The aim is to find, among 11 crystals of space group P3m1 that contain selenium, a crystal whose minimum direct gap is 1.3 eV within 0.1 eV. We use r2SCAN+D4 in VASP and calculate one candidate at a time. The structures used here come from an earlier relaxation with PBE+D3(BJ).

We already know the mean atomic mass of all candidates. It is listed here.

| candidate | mean atomic mass (u) |
|---|---|
| Ga4TeSe3 | 80.4 |
| Ga2TeSe | 86.5 |
| Ga2SeS | 62.6 |
| GaIn3Te2Se2 | 103.4 |
| Al2Ga2Se3S | 57.8 |
| Bi2TeSe | 156.1 |
| AlGa2InSe4 | 74.6 |
| Ga3InTe2Se2 | 92.1 |
| Ga2In2Se3S | 79.8 |
| Al4Se3S | 47.1 |
| In4TeSe2S | 97.1 |

Earlier work on crystals of space group P3m1 that contain selenium shows that their minimum direct gaps mostly fall as their mean atomic masses grow, so the mean atomic mass of a candidate is a fair guide to its minimum direct gap.

The first candidate is Ga2In2Se3S, and its minimum direct gap comes out as 0.8 eV.

This is too low, so we go to a crystal with a lower mean atomic mass: Ga2SeS, whose mean atomic mass is 62.6 u. It gives 1.6 eV.

A straight line through the last two results puts the target at a mean atomic mass of about 69.0 u. Of the crystals left, AlGa2InSe4 comes nearest, at 74.6 u, and gives 1.3 eV.

This is the crystal we were after, which ends the search after three runs.